The aim is to find which of 9 crystals of space group Cm that contain sulfur has a formation energy of −0.7166 eV/atom, to within 0.0200 eV/atom. The formation energy is calculated for one candidate at a time with PBE in the unnamed code. The volume per atom of each candidate is known from earlier calculations and is listed below.

| candidate | volume per atom (Å³) |
|---|---|
| Na4SiGeS4O2 | 21.2 |
| MgHg5S6 | 26.2 |
| K2Na2H4SeS3 | 22.0 |
| Zn5Se2S3 | 21.5 |
| MgCd5S6 | 25.5 |
| Cd7HgSe2S6 | 27.0 |
| MgZn5S6 | 20.7 |
| Sn4Te2SeS5 | 27.6 |
| Zn3Cd2Se2S3 | 23.7 |

For crystals of space group Cm that contain sulfur, previous results indicate that the formation energy is mostly higher where the volume per atom is larger, and the search makes use of this.

Sn4Te2SeS5 is taken first, and its formation energy is −0.2802 eV/atom. With the value above the target, a candidate with a smaller volume per atom is needed, and Zn3Cd2Se2S3 (23.7 Å³) gives −0.7105 eV/atom. This meets the target of −0.7166 eV/atom to within tolerance, and the search among the crystals ends.